Tuning the volume per atom of CuSn (NiAs type) by share of Cu replaced by Au

We want to find the share of Cu replaced by Au at which CuSn (NiAs type) has a volume per atom of 23.7 Å³, within 0.2 Å³. The runs are done with PBE, using GPAW. We should keep in mind that runs can only be made at the following settings: 0, 25, 50, 75 and 100 %.

A first run at 50 % yields 21.5 Å³. We are too low, but one run does not show which direction raises the value. A second run at 75 % gives 22.6 Å³. A straight line through the last two runs reaches the target at about 100 %. The nearest available setting is 100 %, and it gives 23.8 Å³. The result is close enough to the target of 23.7 Å³, and no further runs are needed.